Candidates from a set of 16 crystals that contain phosphorus are calculated in turn, with r2SCAN in the unnamed plane-wave code, until one has a mean nearest-neighbour distance within 0.040 Å of 2.697 Å.

For all candidates, the mean atomic mass is known in advance. The values are as follows.

```
candidate	mean atomic mass (u)
GaPd5P (P4/mmm)	90.4
In2AsP (P3m1)	83.9
In3AsP2 (P4mm)	80.2
RbPH2O4 (Fdd2)	22.8
CaZnNiP2 (I-4m2)	45.2
Ga2InP3 (I-4m2)	57.9
Ga4In4AsP7 (Pm)	64.4
AlGa4InAs3P3 (P1)	61.5
Sc8P3I3 (C2/m)	59.5
Al2GaInP4 (Pmm2)	45.3
Ti2Pb2P3Cl3 (P-6m2)	70.9
In5As4P (Imm2)	90.5
B3PC6N2 (P1)	13.6
Al2In2SbP3 (Amm2)	62.3
Ca4Bi2PN (Amm2)	77.9
AlIn2P3 (Imm2)	58.3
```

The choice is guided by earlier results for crystals that contain phosphorus. In these, a higher mean atomic mass mostly accompanies a larger mean nearest-neighbour distance.

1. For the first candidate, AlIn2P3, the calculated mean nearest-neighbour distance is 2.430 Å.
2. The value lies below the target. Next comes Ca4Bi2PN, which has a higher mean atomic mass, namely 77.9 u, and gives 2.730 Å.

This is the crystal sought. The search ends after two runs.